This section determines, by r2SCAN calculations in VASP, the biaxial strain in the (001) plane for which the volume per atom of CdO (rock salt) is 13.402 Å³, within 0.020 Å³. Results may be obtained at -0.8, 0, +0.8 and +1.6 %, but not at intermediate or other settings.

Starting at 0 %, the calculation gives 13.181 Å³. At this stage the result was too low. It is known that stretching a crystal usually gives it more volume. Accordingly, the search moved to +0.8 %, where the calculated value was 13.289 Å³. The straight line through the two most recent points crosses the target at about +1.64 %. A run at +1.6 %, the nearest available setting, gives 13.400 Å³. As this is within the tolerance of the target value, no further runs were made. The search required three runs.